We wanted to find the thickness of a film with (110) faces at which InN (rock salt) had a work function of 4.675 eV, give or take 0.009 eV. For that we ran PBEsol in VASP 6.6.1. Only the settings 4.9, 6.6, 8.2 and 9.8 Å are admissible for the calculations.

At 9.8 Å, the starting point, the calculation gave 4.495 eV. That first run, at the outermost setting, gave a value that was too low. Nothing lay past it, so we went the other way to 6.6 Å, and the result was 4.598 eV.

The direction was right but the step was too short. The next run, further on at 4.9 Å, gave 4.675 eV. So we had hit the target within the tolerance and stopped.